## Finding the biaxial strain in the (0001) plane at which Zr2InC (P6_3/mmc) attains a chosen mean nearest-neighbour distance

At what biaxial strain in the (0001) plane does Zr2InC (P6_3/mmc) reach a mean nearest-neighbour distance of 2.510 Å, within 0.001 Å? I addressed this with a series of r2SCAN calculations in GPAW 26.7.0. Calculations can be carried out only at the following settings: -1, 0, +1 and +2 %.

I began at +1 % and obtained 2.529 Å. It is known that stretching a crystal usually moves its atoms apart. As my value so far was too high, I moved to -1 %, where the calculation gave 2.510 Å. This is close enough to 2.510 Å to fall within the tolerance, so no further runs were needed.